### Finding the share of P replaced by As at which AlGa3In2P6 (Cm) reaches a wanted band gap

At which share of P replaced by As does the band gap of AlGa3In2P6 (Cm) reach 0.701 eV, within 0.050 eV? We answer this with rSCAN calculations in VASP 6.6.1. The crystal structures were relaxed beforehand with PBEsol. Runs can be performed at 0, 16.7, 50, 83.3 and 100 %, but not at any intermediate setting.

We start at 83.3 %, which gives 0.829 eV.

That is above the target. A second run, at 100 %, gives 0.690 eV and shows the direction. This matches the target of 0.701 eV within the tolerance, so the search ends.